# Searching crystals of space group P4mm for a wanted minimum direct gap

The task is to pick, from 10 crystals of space group P4mm, one with a minimum direct gap of 0.51 eV, allowing 0.05 eV either way. The minimum direct gap of each candidate is calculated with LDA in Elk, one at a time. Before these calculations, the structures had been relaxed with another method, rev-vdW-DF2. We do not need to calculate the mean atomic mass, because it is already known for all candidates, and the table lists it.

```json
[
  {"candidate": "LiSbO2", "mean atomic mass (u)": 40.17},
  {"candidate": "ZnSnO2", "mean atomic mass (u)": 54.02},
  {"candidate": "LiPO2", "mean atomic mass (u)": 17.48},
  {"candidate": "GeSnS2", "mean atomic mass (u)": 63.86},
  {"candidate": "LiAsO2", "mean atomic mass (u)": 28.46},
  {"candidate": "CaSnO2", "mean atomic mass (u)": 47.70},
  {"candidate": "Ge4TeSe3", "mean atomic mass (u)": 81.88},
  {"candidate": "Pb4TeSe3", "mean atomic mass (u)": 149.16},
  {"candidate": "MgSnS2", "mean atomic mass (u)": 51.78},
  {"candidate": "BaSnO2", "mean atomic mass (u)": 72.01}
]
```

For crystals of space group P4mm, earlier results show that the mean atomic mass and the minimum direct gap mostly move in opposite directions, so that a higher mean atomic mass goes with a smaller minimum direct gap. We used this trend to pick the next candidate. The first candidate is LiPO2, and its minimum direct gap comes out as 1.51 eV. That lies above the target, so we move to Ge4TeSe3, which has a higher mean atomic mass of 81.88 u. The calculation gives 0.53 eV. This is the crystal we were looking for, so the search ends here after two runs.